Here, 15 crystals of space group Cmc2_1 are candidates, and the task is to find one whose mean nearest-neighbour distance is 2.51 Å, within 0.05 Å. Mean nearest-neighbour distance is calculated for each in turn with PBEsol in VASP. Below, the known mean atomic mass is given for each candidate.

```
candidate    mean atomic mass (u)
ZrSiO4                       30.6
Mg3Hf2O7                     45.2
Zn3TeS2                      64.6
Ba2PbAs2                    126.3
Al2InAs3                     65.6
MnS                          43.5
TiSi2C3                      23.3
Cu2SiS3                      41.9
Ba2YInSe5                    97.0
K2SiO3                       25.7
GaCuO2                       41.3
HfSi2C3                      45.1
AlB2N3                       15.1
BaPb2Sb2                    159.1
BaMo2Se2O11                  41.4
```

Earlier results for crystals of space group Cmc2_1 show that those with a higher mean atomic mass mostly have a larger mean nearest-neighbour distance, and this guides the choice.

TiSi2C3 is the first candidate. Its mean nearest-neighbour distance is 1.90 Å.

Zn3TeS2 follows, as its mean atomic mass of 64.6 u is higher and the last result was too low. The result is 2.38 Å.

The last two results, joined by a straight line, suggest a mean atomic mass near 75.8 u. Next is Al2InAs3 (65.6 u), the closest remaining, with 2.48 Å.

That value lies within the tolerance, and the search among crystals ends here after three runs.